## Worked exercise: finding the biaxial strain in the (10-10) plane that gives WN (wurtzite) a chosen in-plane stress

The task is to find the biaxial strain in the (10-10) plane that brings the in-plane stress of WN (wurtzite) to 12.16 GPa, within 1.00 GPa. Each run is a calculation with PBEsol in VASP 6.6.1. Only the settings -2.4, -1.2, +1.2 and +2.4 % are available for the calculations.

At -1.2 %, the calculation gives -5.56 GPa.

We have a value that is too low. It is known that more stretching needs more tensile stress. That points the search toward +1.2 %. With +1.2 % we obtain 5.61 GPa.

The linear estimate is +2.6 %. Of the available settings, +2.4 % is nearest. It yields 12.36 GPa.

That is close enough to 12.16 GPa. No further run is needed.